Which of 12 crystals that contain thallium has a maximum zone-centre phonon frequency without LO shift of 381.8 cm⁻¹, within 10.0 cm⁻¹? I worked through them one at a time with PET-OMat-S calculations in UPET 0.3.1. The table below lists the bulk modulus of every candidate, as known from earlier calculations.

```
candidate,structure,bulk modulus (GPa)
Tl4C3,R-3m,63
AlTlAsP,Pmm2,57
CsTlICl,P4mm,10
ScTlSe2,R-3m,43
MgZrTlAg,F-43m,74
Al2GaTlSb4,P-4m2,41
Y3V3Tl2C2,P-4m2,84
TlAgTeS,P1,37
MgTl2C2,P-3m1,54
AlGaTl4Sb6,Pm,35
ScTl3C3,P6_3/mmc,83
MnCrTl2Cl6,P4/mmm,36
```

In earlier results for crystals that contain thallium, the ones with a higher bulk modulus mostly had a higher maximum zone-centre phonon frequency without LO shift, which is what I used here.

1. I started with MnCrTl2Cl6, which gives 245.7 cm⁻¹.
2. The value is too low, so AlTlAsP is tried next for its higher bulk modulus of 57 GPa. It gives 384.9 cm⁻¹.

So this is the crystal I was looking for.